The question addressed was at what pressure the lattice parameter a of O (C2/m) would be 7.9565 Å, with a tolerance of 0.0300 Å. It was answered by a series of rev-vdW-DF2 calculations in Quantum ESPRESSO 7.5. Only the settings 0, 1.5, 3, 4.5 and 6 GPa were accessible to the calculations.

The initial setting was 0 GPa, for which 8.3289 Å was obtained. The current value was too high, and because pressure usually shortens the lattice parameters, the search turned to the side this implied. At 1.5 GPa the result was 8.0948 Å. A linear estimate from the last two runs placed the target near 2.4 GPa. The run was made at the closest available setting, 3 GPa, and gave 7.9568 Å. This met the target of 7.9565 Å within the tolerance, and no further runs were made.

The following table records every run in the sequence in which it was carried out.

```
pressure (GPa)   a (Å)
0               8.3289
1.5             8.0948
3               7.9568
```